### Searching crystals of two elements for a wanted transverse speed of sound

The task is to find a crystal with a transverse speed of sound of 2.6 km/s among 12 crystals of two elements. A result within 0.1 km/s counts. We run optB88-vdW in CP2K, one candidate at a time.

Earlier calculations give the mean nearest-neighbour distance of each candidate. They are listed below.

| candidate | mean nearest-neighbour distance (Å) |
|---|---|
| ScPt3 (Cu3Au type) | 2.83 |
| ScPt (CsCl type) | 2.85 |
| AlP (zinc blende) | 2.38 |
| PtS2 (Pa-3) | 2.44 |
| LaH2 (fluorite) | 2.45 |
| PdTe (zinc blende) | 2.65 |
| SnC (zinc blende) | 2.22 |
| HfRu (CsCl type) | 2.80 |
| NbN (NiAs type) | 2.22 |
| PdP2 (Pa-3) | 2.28 |
| NiSi2 (fluorite) | 2.37 |
| AuSi (NiAs type) | 2.66 |

Here a rule from crystals of two elements helps. As the mean nearest-neighbour distance goes up, the transverse speed of sound mostly goes down in these crystals. We choose accordingly. We start with AuSi. The result is 1.2 km/s. With the result below the target, the search moved to AlP, whose mean nearest-neighbour distance is smaller at 2.38 Å, and obtained 4.7 km/s. Too high, so the next pick has a larger mean nearest-neighbour distance. That is PdTe, at 2.65 Å, and it comes out at 0.5 km/s. Draw a straight line through the last two results. It puts the target at a mean nearest-neighbour distance of about 2.51 Å. Of the candidates left, LaH2 comes nearest, at 2.45 Å. It gives 2.6 km/s. This crystal is the one we were looking for.